The minimum optical phonon frequency of MgSiN2 (I-42d) as a function of biaxial strain in the (001) plane

For MgSiN2 (I-42d), we seek the biaxial strain in the (001) plane giving a minimum optical phonon frequency of 277.7 cm⁻¹, with a tolerance of 2.0 cm⁻¹, from PBEsol calculations carried out in VASP 6.6.1. Calculations are available only at -2.4, -1.2, 0, +1.2 and +2.4 %.

The first run, at 0 %, gives 292.0 cm⁻¹. Since the result exceeds the target and the direction of change is not yet known, a second run follows at -2.4 %, yielding 307.5 cm⁻¹. From the last two runs, a linear estimate puts the target at about +2.2 %. The closest available setting is +2.4 %, which gives 264.2 cm⁻¹. A straight line through the last two runs reaches the target at about +0.9 %. The nearest available setting, +1.2 %, gives 278.7 cm⁻¹. With this, the search for 277.7 cm⁻¹ is complete after four runs.